Finding the biaxial strain in the (111) plane that gives BN (zinc blende) its target Poisson's ratio

We want the biaxial strain in the (111) plane at which the Poisson's ratio of BN (zinc blende) comes to 0.132, give or take 0.001. Calculations with PBEsol in Quantum ESPRESSO should tell us. The settings available for runs are -1, -0.5, 0, +0.5 and +1 %, and only those.

First up is +0.5 %, giving 0.117. This falls short of the target, but from one run the direction is unclear. A run at -0.5 % gives 0.127. A linear estimate from the last two points puts the target near -1.00 %, so we run the closest setting, -1 %, and get 0.132. That is inside the tolerance, so the search stops here after three runs.